Using GPAW with LDA, we calculate the formation energy of 9 crystals with the zinc-blende structure one by one until one comes to -0.414 eV/atom, within 0.060 eV/atom.

The table lists the mean nearest-neighbour distance for each candidate, taken from earlier calculations.

\begin{tabular}{lr}
\hline
candidate & mean nearest-neighbour distance (Å) \\
\hline
LiF & 1.850 \\
HgO & 2.228 \\
CdO & 2.158 \\
SiGe & 2.387 \\
GaTe & 2.775 \\
MoN & 1.975 \\
BN & 1.550 \\
TiGe & 2.464 \\
CuS & 2.200 \\
\hline
\end{tabular}

In earlier results for crystals with the zinc-blende structure, the mean nearest-neighbour distance and the formation energy mostly rose together, with a larger mean nearest-neighbour distance matching a higher formation energy. This informs which candidate comes next.

Starting with SiGe, we obtain 0.021 eV/atom. Since the value is above the target, we turn to HgO, with a smaller mean nearest-neighbour distance of 2.228 Å. It returns -0.411 eV/atom. With this, the crystal that was looked for is found.